The Young's modulus of GeO2 (rutile) as a function of biaxial strain in the (001) plane

Calculations with PBEsol in Quantum ESPRESSO 7.5 are used to find the biaxial strain in the (001) plane at which the Young's modulus of GeO2 (rutile) comes to 361.1 GPa, to within 2.0 GPa. Calculations are available only at -3.6, -2.4, -1.2 and 0 %.

The search begins at 0 %, where the result is 330.2 GPa. A value that is too low at the very edge of the range leaves only one direction open. Accordingly, -2.4 % is tried next, with a result of 356.4 GPa. Since the previous step went the right way but fell short, the next setting lies further on, at -3.6 %. It gives 366.8 GPa. Between the neighbouring settings -3.6 % and -2.4 % the result passes through 361.1 GPa, but neither setting gives a value within the tolerance. The closest result, 356.4 GPa, belongs to -2.4 %. A linear estimate places the target at about -2.9 %.